We look for the thickness of a hydrogen-capped film with (10-10) faces that brings the minimum direct gap of Si (P6_3/mmc) to 0.65 eV, within 0.02 eV, using revTPSS calculations in VASP. A prior relaxation with PBEsol fixes the crystal structures used here. We can compute the crystal only at 6.6, 10, 13.3 and 16.6 Å.

The search opens at 6.6 Å with a result of 1.07 eV. No setting lies past the first one, and that first run gives a value that is too high. The search therefore turns to the remaining side and tries 10 Å, which produces 0.79 eV.

We continue in the same direction to 16.6 Å and obtain 0.58 eV. The target lies between the results at 10 Å and 16.6 Å, so we try 13.3 Å in between. It gives 0.66 eV. This one is within the tolerance, and the search finishes.

Every run mentioned so far appears in the table below, listed in the order it took place.

| thickness (Å) | minimum direct gap (eV) |
|---|---|
| 6.6 | 1.07 |
| 10 | 0.79 |
| 16.6 | 0.58 |
| 13.3 | 0.66 |